Which of the crystals of space group P2/c had the wanted formation energy

To find which of 10 crystals of space group P2/c reached a formation energy of -1.93 eV/atom, within 0.10 eV/atom, candidates were calculated singly with LDA in VASP. The known mean atomic mass of the candidates is shown in the following table.

| candidate | mean atomic mass (u) |
|---|---|
| MgWSe4 | 87.34 |
| HfTiO4 | 48.39 |
| K4IBrCl2 | 54.26 |
| ScTaO4 | 48.32 |
| LaTaO4 | 63.98 |
| GeSn | 95.67 |
| SrLaSi4 | 56.48 |
| TaInO4 | 59.96 |
| MgWS4 | 56.06 |
| MgWO4 | 45.36 |

Earlier results for crystals of space group P2/c showed that those with a higher mean atomic mass mostly had a higher formation energy, and this guided the choice.

1. SrLaSi4 was calculated first. Its formation energy came to -0.59 eV/atom.
2. That was too high, so the next candidate had a lower mean atomic mass: MgWO4, with 45.36 u. It gave -2.80 eV/atom.
3. According to a linear estimate, the target corresponded to a mean atomic mass of about 49.74 u. The best match left was HfTiO4, at 48.39 u, giving -3.67 eV/atom.
4. HfTiO4 went against the rule of thumb and moved the result away from the target. Other factors besides the mean atomic mass were at work, and the search continued. Since the value was below the target, MgWS4 was tried next, with a higher mean atomic mass of 56.06 u. The result was -0.76 eV/atom.
5. A linear estimate from the last two results pointed to a mean atomic mass of roughly 52.98 u. The closest candidate left was K4IBrCl2 (54.26 u), which gave -1.98 eV/atom.

With that result, the search had found its crystal after five runs.